### Zr2V3W4Mo (Cmm2): the strain along [010] under uniaxial stress required for a given mean nearest-neighbour distance

For Zr2V3W4Mo (Cmm2), the strain along [010] under uniaxial stress was sought at which the mean nearest-neighbour distance equals 2.642 Å, within 0.001 Å. The answer was obtained from MACE-MPA-0 calculations in MACE 0.3.16. Only 0, +1, +2 and +3 % are available as settings for these runs.

The search was started at 0 %, where 2.648 Å was obtained. Since the first run already used an extreme setting and its value came out too high, the search could only continue in one direction. The next run was made at +2 %, which gave 2.636 Å.

From a straight line through the last two runs, the target is expected at about +1.0 %. The closest available setting is +1 %, and it gave 2.642 Å. This lies within the tolerance, and the search was stopped after three runs.